Calculations with revPBE+D3(BJ) (CP2K 2026.2) are used to find the biaxial strain in the (001) plane that brings the density of SrSbSe2F (P4/nmm) to 5.574 g/cm³, within 0.010 g/cm³. Calculations are available only at the following settings: -2.4, -1.2, 0, +1.2 and +2.4 %.

At 0 %, the initial calculation yields 5.426 g/cm³. It is known that stretching a crystal usually lowers its density. As the value so far is too low, the search moves to −2.4 %, which gives 5.579 g/cm³. This agrees with the target within the tolerance. The search ends after two runs.